The aim here is to find the strain along [110] under uniaxial stress for which PbTiO3 (P4mm) has an electronic permittivity of 7.199, to within 0.030. Calculations were carried out with Quantum ESPRESSO at the PBEsol level. Runs are available at 0, +1.5, +3 and +4.5 % and at no other settings.

We began at 0 %, which yields 6.964. An undershoot at the very first run, which used the outermost setting, leaves a single direction open. Moving one step in that direction, to +1.5 %, gives 7.180. This meets the target within the tolerance, and the search is therefore complete.